For SiO2 (rutile) I wanted the thickness of a film with (001) faces at which the minimum direct gap reaches 2.403 eV, within 0.005 eV. I searched for it with PBE calculations in VASP. The settings are limited to 4, 8.1, 12.1 and 16.2 Å, so any run has to use one of them.

The first run, at 4 Å, gave 2.183 eV. The first run, made at the limit of the available settings, produced a value that was too low. All remaining candidates therefore lay on one side of it, and of these I took 12.1 Å, which gave 2.418 eV. Since the target falls between the runs at 4 Å and 12.1 Å, I chose 8.1 Å, between the two. It gave 2.405 eV. Since this lies within the tolerance, no further runs were needed. The search took three runs in total.